The task is to identify which of 8 crystals of 5 elements has a refractive index of 2.011 within 0.050. Candidates are calculated one after another with r2SCAN+D3(BJ)-ATM, using the unnamed code. Structural relaxation was carried out with r2SCAN before the calculations reported here. The band gap of each candidate, known from earlier calculations, is listed in the following table.

```
candidate            band gap (eV)
CuAg2C3S3N3 (Cm)              2.38
Ac4AsPH4Br2 (C2/m)            1.90
AlGa3InBP6 (P1)               1.49
Mg4Si2GeSnN8 (P1)             3.32
Ca3LiMgB3N6 (R-3m)            2.62
Li2YSbTe2Se2 (P2/m)           0.89
ScGaSiGeO7 (P1)               4.65
TiSiGeSnO8 (P1)               3.98
```

For crystals of 5 elements, a larger band gap has been found in earlier results to go mostly with a lower refractive index, and the selection was guided accordingly. The calculation for ScGaSiGeO7, chosen as the first candidate, gives 1.856. A crystal with a smaller band gap is required because the result lies below the target. TiSiGeSnO8, with a band gap of 3.98 eV, is calculated next and gives 1.626. The result for TiSiGeSnO8 moved away from the target, contrary to the rule of thumb, so the band gap alone does not determine the outcome. The search is continued. Since the value is too low, the search moves to a smaller band gap. For Ca3LiMgB3N6, with 2.62 eV, 2.040 is obtained. This is within the tolerance of the target, 2.011, and this crystal is therefore identified as the one sought. The search ended after three runs.